The question addressed is which biaxial strain in the (0001) plane gives NiAs (NiAs type) a volume per atom of 14.56 Å³ to within 0.02 Å³. The answer comes from a series of PBE calculations in GPAW 26.7.0. No runs can be made between the listed settings, which are -3, -2, -1 and 0 %.

Starting at -3 %, the workflow obtains 14.13 Å³. It is known that stretching a crystal usually gives it more volume. With the value so far too low, the workflow continues on the side this indicates and calculates -2 %, which yields 14.26 Å³. A linear estimate based on the last two runs gives about +0.3 %, and the run at the nearest available setting, 0 %, results in 14.56 Å³. Since the result falls inside the tolerance, the search is complete after three runs.